Goal: find the biaxial strain in the (110) plane at which the mean nearest-neighbour distance of HfSiO4 (I4_1/amd) reaches 1.7119 Å, within 0.0008 Å. Calculations with r2SCAN in the unnamed code are used to answer this. Runs can be done at -2, -1, 0, +1 and +2 % only.

Run 1, at -1 %, comes out at 1.7012 Å. Because stretching a crystal usually moves its atoms apart, a value that is too low means stepping toward +1 %. Result: 1.7093 Å. The target should fall at about +1.6 %, going by a straight line through the last two runs. +2 % is the nearest available choice and gives 1.7134 Å. Outcome: nothing within tolerance. Results for the neighbouring settings +1 % and +2 % lie on either side of 1.7119 Å. +2 % comes closest with 1.7134 Å, and a straight line between the two reaches the target at about +1.6 %.